The lattice parameter a of V3Sn (Pm-3n) as a function of the share of V replaced by Nb

The aim of this part is to find the share of V replaced by Nb at which the lattice parameter a of V3Sn (Pm-3n) reaches 5.0357 Å, to within 0.0200 Å, using PBE calculations in VASP 6.6.1. Only the settings 0, 16.7, 66.7, 83.3 and 100 % were available for the runs.

At 66.7 %, the first calculation gives 5.2147 Å. As the value so far is too high and one run gives no direction, a second calculation at 16.7 % was carried out, with the result 5.0322 Å. That is within the tolerance, so this run concluded the search.